### Control of mean nearest-neighbour distance in SiC (rock salt) by strain along [111] under uniaxial stress

At which strain along [111] under uniaxial stress does the mean nearest-neighbour distance of SiC (rock salt) reach 2.0300 Å, within 0.0010 Å? This is answered by calculations with PET-OMat-S in UPET. Calculations are available only at the following settings: 0, +1.2, +2.4 and +3.6 %.

At +3.6 %, the starting point, the result is 2.0540 Å.

The value so far is too high. Since stretching a crystal usually moves its atoms apart, the next setting is +2.4 %, which gives 2.0455 Å.

The last two results, joined by a straight line, meet the target at about +0.2 %. At 0 %, the available setting closest to this, the result is 2.0298 Å.

The run at 0 % gives 2.0298 Å, close enough to 2.0300 Å. The search ends here after three runs.